Choosing the biaxial strain in the (100) plane that gives MoP2 (Cmc2_1) a wanted strain normal to the plane

The task is to find the biaxial strain in the (100) plane that gives MoP2 (Cmc2_1) a strain normal to the plane of 0.6 %. The result may differ from the target by 0.1 %. Each run uses r2SCAN in the unnamed plane-wave code. We can run calculations at the following settings only: -2, -1, +1 and +2 %.

The first run is at -2 %. It gives 1.4 %. The current value is too high. From physics, a crystal that is stretched in a plane usually gets thinner across it. The search therefore moves to -1 %. This run gives 0.6 %. This value is close enough to 0.6 %. The search ends after two runs.